**Looking through crystals of three elements to match a required band gap**

Among 14 crystals of three elements, the aim was to find one with a band gap of 3.25 eV, within 0.20 eV. Each candidate was calculated separately with HSE06 in the unnamed code. The atomic positions and cell shapes came from an earlier relaxation with PBEsol.

The mean atomic mass of each candidate was already known and is listed in the following table.

```
candidate          mean atomic mass (u)
InCuSe2 (Cmmm)                     84.1
SrHgBr3 (R3c)                     105.6
MgZn4O5 (R3m)                      36.6
GaRh3Ge2 (P6/mmm)                  87.3
CrMo3N4 (P-6m2)                    49.5
InFeO3 (R32)                       43.7
CrWN2 (R-3m)                       66.0
MgCO3 (R-3c)                       16.9
BaSrO2 (R-3m)                      64.2
SnSiO4 (F-43m)                     35.1
TiWO5 (Pmc2_1)                     44.5
RbInTe2 (I4/mcm)                  113.9
Cs2PbS3 (Cmcm)                     94.9
TiGeO4 (F-43m)                     30.7
```

Earlier results for crystals of three elements showed that those with a higher mean atomic mass mostly had a smaller band gap, and this was used to guide the choice of candidates.

1. First, CrMo3N4 was calculated, giving a band gap of 0.00 eV.
2. To bring the value up, a candidate with a lower mean atomic mass was needed. The choice was MgCO3, at 16.9 u, and its result was 7.13 eV.
3. The last two results, joined by a straight line, pointed to a mean atomic mass of about 34.6 u. The next candidate was therefore SnSiO4, with 35.1 u, and it gave 4.85 eV.
4. A linear estimate from the last two results placed the target at a mean atomic mass of about 47.9 u. The nearest candidate left was TiWO5 (44.5 u), which gave 2.17 eV.
5. A linear estimate based on the last two results gave a mean atomic mass of about 40.7 u. The closest remaining candidate, InFeO3 at 43.7 u, gave 3.17 eV.

The result was within the tolerance, so this crystal was the one looked for.